Matching a target mean nearest-neighbour distance within crystals that contain nitrogen

A mean nearest-neighbour distance of 2.2591 Å, within 0.0200 Å, is sought among 12 crystals that contain nitrogen. The mean nearest-neighbour distance of each candidate is obtained separately from an r2SCAN calculation in VASP. The following table lists the candidates with the mean atomic mass of each, taken as known.

| candidate | structure | mean atomic mass (u) |
|---|---|---|
| Y2Sc3InN6 | C2/m | 42.6 |
| Sc3Al2InN6 | Pmm2 | 32.3 |
| Sc2AlGaN4 | Pmmm | 30.3 |
| Nb6SiC2N3 | Amm2 | 54.3 |
| VN | WC type | 32.5 |
| YSc4Al2N7 | Cm | 30.1 |
| TaNb3As2N2 | Cm | 79.7 |
| Ga3AsN4 | P3m1 | 42.5 |
| Li2SiN2 | I4/mmm | 14.0 |
| Y3Al4N7 | C2/m | 33.8 |
| In6Sb2P3N | P3m1 | 86.6 |
| GaIn3N4 | R-3m | 58.8 |

Within crystals that contain nitrogen, previous results suggest that a higher mean atomic mass usually comes with a larger mean nearest-neighbour distance, so the mean atomic mass serves as a guide.

Starting with In6Sb2P3N, the calculation gives 2.5189 Å. The value is too high, which points to a lower mean atomic mass. The next choice, GaIn3N4 at 58.8 u, yields 2.2634 Å. This result lies within the tolerance, and the crystal is the one sought.